The strain normal to the plane of SiC (P6_3mc) is to be brought to -0.582 %, within 0.060 %, by choosing the biaxial strain in the (0001) plane. Each run is a PBE calculation in GPAW 26.7.0. The runs are restricted to -3, -1.5, +1.5 and +3 %, and no other settings are available.

A first calculation at +1.5 % yields -0.293 %.

The value so far is too high. Since a crystal that is stretched in a plane usually gets thinner across it, the next setting to try is +3 %, which gives -0.564 %. Result: +3 % gives -0.564 %, which meets the target. Two runs were needed in all.